### Finding the biaxial strain in the (0001) plane that gives HfS2 (CdI2 type) a chosen maximum zone-centre phonon frequency without LO shift

The aim is to find the biaxial strain in the (0001) plane at which HfS2 (CdI2 type) has a maximum zone-centre phonon frequency without LO shift of 317 cm⁻¹, within 1 cm⁻¹. The runs were made with PBE+D3(BJ) in VASP 6.6.1. The choice is limited to -1.5, 0, +1.5 and +3 %, since these are the only settings at which runs can be made.

A first run is made at 0 %. It gives 333 cm⁻¹.

This lies above the target. To see which way the value moves, a second run is made at +1.5 %, which gives 325 cm⁻¹.

Following a straight line through the last two runs, the target lies near +3.0 %. The next run uses +3 %, the nearest setting, and gives 317 cm⁻¹.

The result lies within the tolerance, and the search stops here.